# ZrHfCN (R3m): density against biaxial strain in the (0001) plane

Search over biaxial strain in the (0001) plane for ZrHfCN (R3m). Goal: density = 10.40 g/cm³ within 0.02 g/cm³. Runs: PBEsol, VASP. Runs are available only at -2.25, -1.5, -0.75 and 0 %.

Start at -2.25 %. Result: 10.52 g/cm³. Value so far is too high. Since stretching a crystal usually lowers its density, the next setting is -1.5 %, which gives 10.41 g/cm³. The result is close enough to 10.40 g/cm³. Search ends.